Setting the share of Al replaced by B to match a wanted lattice parameter c for AlN (wurtzite)

We want to find the share of Al replaced by B at which AlN (wurtzite) has a lattice parameter c of 4.2130 Å, give or take 0.0400 Å. The runs use r2SCAN in VASP. You can choose from 0, 12.5, 50, 75 and 100 %. Other settings cannot be run.

The first run, at 50 %, gives 4.5546 Å. We are above the target, but one run does not give us a slope. At 100 %, the next run gives 4.2118 Å.

This is within the tolerance of the target, so the search stops here. Interpolated between runs, the setting for exactly 4.2130 Å comes to about 99.8 %.